Finding a crystal with a given Young's modulus among crystals that contain beryllium

Among 15 crystals that contain beryllium, the one with a Young's modulus of 128.62 GPa is to be found, to within 5.00 GPa. The candidates are calculated one at a time in UPET 0.3.1 with PET-OMat-S. For each candidate, the mean nearest-neighbour distance has been calculated before. The values are as follows.

```
candidate,structure,mean nearest-neighbour distance (Å)
BeS,zinc blende,2.112
Mg3Zn2BeCd2S8,Cmm2,2.354
CsBe4P3,P4/mmm,2.368
Be2Ge2AsP3,Pm,2.241
Be2GeSnAs4,I-4,2.344
Be3BiN,Pmmm,1.966
Mg2BeCd2HgS6,Pm,2.373
Zn4Be2TeSe3S2,Cm,2.306
Mg2BeCd2HgSe6,Pm,2.501
Be4CdSe3S2,I-4m2,2.234
BeCd2Se2S,Imm2,2.352
Be6TeSe5,Cm,2.254
Be12Co,I4/mmm,2.127
LiBeBi,P4/nmm,2.708
BeCdSeS,R3m,2.309
```

Among crystals that contain beryllium, a larger mean nearest-neighbour distance has mostly been found together with a lower Young's modulus in earlier results. The search is guided by this rule.

1. The calculation is first made for Mg3Zn2BeCd2S8, giving 65.20 GPa.
2. The result lies below the target. For this reason Be12Co is taken next, as its mean nearest-neighbour distance is smaller (2.127 Å). A value of 246.73 GPa is obtained.
3. From the last two results, a straight line suggests a mean nearest-neighbour distance of about 2.275 Å. The candidate closest to this is Be6TeSe5, with 2.254 Å, and a value of 121.76 GPa is found.
4. If a straight line is drawn through the last two results, the target is expected at a mean nearest-neighbour distance of about 2.247 Å. The closest candidate left is Be2Ge2AsP3 (2.241 Å), for which 128.51 GPa is obtained.

Since the result is close enough to the target, 128.62 GPa, this crystal is taken as the answer.